The task: among 11 crystals that contain iridium, find one whose maximum zone-centre phonon frequency without LO shift is 386 cm⁻¹, within 20 cm⁻¹. We run SevenNet-0 in SevenNet for one crystal at a time. We do not need to calculate the mean atomic mass. It is known for all candidates:

```
candidate   structure  mean atomic mass (u)
CrIrBi2O6        P4mm                    76
Co3IrSi4           R3                    60
NiPt2IrSi4         Pm                    94
InCuAgIr         Pmmm                   120
Ti2IrRuO8        Cmm2                    43
NiPtIr2Ge4         Pm                   116
CuIrWMo          Pmm2                   134
HfNiIrSi2       I-4m2                    97
Al8Cu3Ir           C2                    50
IrRu2MoO8        Pmmm                    52
Al4NiIr2Ru       Cmmm                    82
```

Earlier results for crystals that contain iridium link the two properties the opposite way: a higher mean atomic mass mostly comes with a lower maximum zone-centre phonon frequency without LO shift. This holds for crystals that contain iridium, and we use it to guide the choice.

First candidate: NiPtIr2Ge4. Its maximum zone-centre phonon frequency without LO shift is 218 cm⁻¹. We are below the target. So we look for a lower mean atomic mass. Al4NiIr2Ru, at 82 u, gives 388 cm⁻¹. It meets the target within the tolerance. We have found our crystal.